This search concerns Pt2Si (P-62m): which strain along [0001] under uniaxial stress gives a volume per atom of 14.913 Å³, within 0.007 Å³? Each run is a PBE calculation in CP2K. We can only run the calculations at 0, +1.2, +2.4 and +3.6 %.

The search opens with a run at 0 %, which gives 14.872 Å³.

The value so far is too low. Since stretching a crystal usually gives it more volume, we move to +1.2 %, which gives 14.915 Å³. This is close enough to 14.913 Å³: 14.915 Å³ at +1.2 %, found in two runs.